Our target is a shear modulus of 16.4 GPa, within 0.7 GPa, among 10 crystals of space group P2_1/c. Candidates are calculated one at a time with rVV10 in the unnamed code.

For reference, the table below lists the formation energy of each candidate, taken from earlier calculations.

| candidate | formation energy (eV/atom) |
|---|---|
| PbHCl2 | -0.663 |
| TeH3C4 | 0.151 |
| H4C5 | -0.102 |
| TeH4CN2 | -0.087 |
| ZrSe2 | -1.227 |
| H2SeC4N | 0.093 |
| C5Br4 | 0.062 |
| PdSeS | -0.301 |
| As2TeH4C | 0.503 |
| ZnPb2H6 | 0.329 |

Among crystals of space group P2_1/c, a higher formation energy has mostly gone together with a lower shear modulus in earlier results. This trend guides which candidate we try next.

1. First in line is H2SeC4N. Its shear modulus is 5.4 GPa.
2. Being below the target, this calls for a candidate with a lower formation energy. PbHCl2, at -0.663 eV/atom, gives 5.8 GPa.
3. The value lies below the target, so we move to ZrSe2, whose lower formation energy of -1.227 eV/atom should help. It gives 27.8 GPa.

In short, the search comes up empty. Judging by the results so far and the rule we followed, the wanted crystal should have a formation energy between -1.227 eV/atom and -0.663 eV/atom, but the candidates not yet computed all lie outside this range. The closest value we obtained was 5.8 GPa, for PbHCl2.